We want the pressure at which MgAl2GeC (P3m1) has a density of 3.67 g/cm³, within 0.01 g/cm³. To find it, runs are made with r2SCAN in GPAW 26.7.0. A run may be requested at 0, 1.5, 3, 4.5 and 6 GPa, but not at any other setting.

Starting at 3 GPa, we obtain 3.61 g/cm³. As things stand the result is too low. We know that pressure raises the density, and this points towards 6 GPa. That setting gives 3.71 g/cm³. A linear estimate from the last two runs puts the target at roughly 4.8 GPa. We therefore run at 4.5 GPa, the closest available setting, and obtain 3.67 g/cm³. That is close enough to the target to count, and the search ends here.